At which pressure does the maximum zone-centre phonon frequency without LO shift of CoSi2 (fluorite) reach 382.64 cm⁻¹, within 2.00 cm⁻¹? This is answered with PBEsol calculations in VASP 6.6.1. Calculations can be carried out only at the following settings: 0, 3, 6 and 12 GPa.

The search starts at 0 GPa, which gives 344.49 cm⁻¹. Because the opening run used the extreme setting and fell short of the target, the remaining options all lie on one side of it. Next in line is 3 GPa, with a result of 354.55 cm⁻¹.

Using a straight line through the last two runs, the estimate is about 11.4 GPa. The nearest setting, 12 GPa, yields 381.85 cm⁻¹. The search is complete, since this value is within the tolerance.